At which biaxial strain in the (110) plane does the mean nearest-neighbour distance of YN (rock salt) reach 2.4113 Å, within 0.0030 Å? Calculations with revM06 in VASP 6.6.1 answer this. Calculations are available only at the following settings: -1.6, -0.8, 0, +0.8 and +1.6 %.

The search begins at 0 %, with a result of 2.4498 Å. The value so far is too high. Since stretching a crystal usually moves its atoms apart, the next run moves to −1.6 %, which gives 2.4106 Å. The search is complete, since the result now meets the target of 2.4113 Å within the tolerance. It used two runs.